The question was which of 13 crystals of space group P-4m2 has an elastic constant C33 of 300.56 GPa, within 10.00 GPa. I calculated the elastic constant C33 one candidate at a time with MACE-MPA-0 in MACE 0.3.16. The table below collects the volume per atom of the candidates from earlier calculations.

```
candidate    volume per atom (Å³)
In2PN                      20.456
Mn2Ni3Rh3                  12.873
NbGe2Sn                    27.699
LiTlSnSb2                  36.047
Fe3Co2Pd7                  14.110
FeNi3Pt4                   13.656
LiTlSnAs2                  31.160
HgPbS2                     31.601
Fe4Ni7Pt5                  12.874
Li2VSe2                    21.370
LiTlSnP2                   28.182
LiMg2In2Pd3                17.175
Al2AsP                     21.942
```

For crystals of space group P-4m2, previous results suggest that the volume per atom and the elastic constant C33 mostly move in opposite directions. Candidates with a larger volume per atom should therefore have a lower elastic constant C33, and I chose on that basis.

I started with NbGe2Sn, which gave 58.53 GPa. That is too low, so the next candidate needed a smaller volume per atom: Fe4Ni7Pt5, with 12.874 Å³. It gave 304.46 GPa. Since this is within the tolerance, this crystal is the answer, found after two runs.